## Finding the biaxial strain in the (0001) plane that gives Ta2VMoC4 (R-3m) the density we want

We want to find the biaxial strain in the (0001) plane at which Ta2VMoC4 (R-3m) has a density of 11.130 g/cm³, give or take 0.010 g/cm³. To get there, we run PBEsol in VASP. We can only run it at 0, +0.5, +1 and +1.5 %, so those are the settings to pick from.

First try: 0 %, which gives 11.275 g/cm³. So far the result is too high. The physics helps here: stretching a crystal usually lowers its density. Following that, we pick +0.5 %, which comes out at 11.205 g/cm³. From a straight line through the last two runs, the target should be around +1.04 %. We run at +1 %, the nearest available setting, and get 11.134 g/cm³. That's within the tolerance of the target, so we can stop here.

For reference, this is the full list of runs, kept in the order we ran them.

```json
[
  {"strain (%)": 0, "density (g/cm³)": 11.275},
  {"strain (%)": 0.5, "density (g/cm³)": 11.205},
  {"strain (%)": 1, "density (g/cm³)": 11.134}
]
```